Among 10 crystals that contain lanthanum, we seek one with a formation energy of -0.455 eV/atom (within 0.100 eV/atom). Candidates are calculated singly, with PBEsol in VASP 6.6.1, until one meets this.

As a guide, the table below shows the mean atomic mass of each candidate, known beforehand.

| candidate | structure | mean atomic mass (u) |
|---|---|---|
| La2CdSiO6 | P4/mmm | 51.43 |
| La3AgAu2O6 | C2/m | 84.54 |
| La2CrSnO6 | P4/mmm | 54.45 |
| La2H2C | I-4m2 | 58.37 |
| La2In8Co | P4/mmm | 114.12 |
| KLaZr2O6 | Amm2 | 45.64 |
| LaGe2 | CdI2 type | 94.72 |
| LaTiSeO2 | P4/mmm | 59.55 |
| LaMn2Co3 | P6/mmm | 70.93 |
| La2Ti3NiO10 | I-4m2 | 40.01 |

Since earlier results for crystals that contain lanthanum show the formation energy mostly to be higher when the mean atomic mass is higher, the candidates are chosen with this in mind. The search begins with LaGe2, for which the calculation gives -0.705 eV/atom. Since the value falls short of the target, the next candidate should have a higher mean atomic mass. This is La2In8Co, at 114.12 u, which yields -0.396 eV/atom. This crystal is therefore the one we were looking for, and no further candidates need checking.